This section finds the biaxial strain in the (0001) plane giving GaInAs2 (R3m) a volume per atom of 25.229 Å³, within 0.040 Å³, using PET-OMAD-S calculations in UPET. The permitted settings are -1.5, -1, -0.5 and 0 %. No other values can be requested.

Starting value: 25.510 Å³ at 0 %.

Value so far: too high. Physically, stretching a crystal usually gives it more volume. The search therefore moves to -1 %, with the result 25.153 Å³.

Target bracketed by -1 % and 0 %. Next run at -0.5 %: 25.335 Å³.

The target 25.229 Å³ is bracketed but not met. The results for -1 % and -0.5 %, two neighbouring settings, both miss the tolerance. -1 % is the closer of the two, with 25.153 Å³. A linear fit through both results meets 25.229 Å³ at about -0.79 %.

The runs described above are listed below in the order in which they were made.

```
strain (%)  volume per atom (Å³)
0                         25.510
-1                        25.153
-0.5                      25.335
```